Among 10 crystals of space group P2, one with a band gap of 6.4 eV, within 0.2 eV, is sought. The band gap is obtained with HSE06@PBE in GPAW 26.7.0, one candidate per run. All structures had previously been relaxed with r2SCAN.

The following table gives the known mean atomic mass of each candidate.

| candidate | mean atomic mass (u) |
|---|---|
| Zn2Cd2TeSe2S | 84.15 |
| HfSiGeO6 | 41.69 |
| Hf2N2O | 80.20 |
| LuYTa2O8 | 62.81 |
| SiGeSnO6 | 35.05 |
| Ga8As5P3 | 64.08 |
| HfSn3O8 | 55.22 |
| ZnCdW2O8 | 56.12 |
| SiGeO4 | 27.45 |
| Hf2GeSnO8 | 56.36 |

The candidates are crystals of space group P2. For such crystals of space group P2, earlier results link a higher mean atomic mass with a smaller band gap in most cases. The choice relies on this link. The search starts with LuYTa2O8, which gives 6.0 eV. Since the value is below the target, a crystal with a lower mean atomic mass is chosen next. This is Hf2GeSnO8 (56.36 u), which gives 4.8 eV. The value for Hf2GeSnO8 went the wrong way, which shows that mean atomic mass does not fully determine the result. The search continues. Since the value is below the target, a crystal with a lower mean atomic mass is chosen next. This is HfSiGeO6 (41.69 u), which gives 6.3 eV. The value falls inside the tolerance. This is the crystal the search was for.